The aim is to establish, by LDA calculations in VASP 6.6.1, the biaxial strain in the (001) plane at which the band gap of TiSiN2O (P2_1) equals 2.34 eV to within 0.01 eV. For this study, calculations are possible at 0, +1.5, +3 and +4.5 % and at no other setting.

Starting at 0 %, the value obtained is 2.48 eV.

Because the first setting was at the edge of the range and its value was too high, the remaining settings all lie in one direction. +3 % follows and returns 2.34 eV.

The result is within tolerance of the target of 2.34 eV, and the search closes here.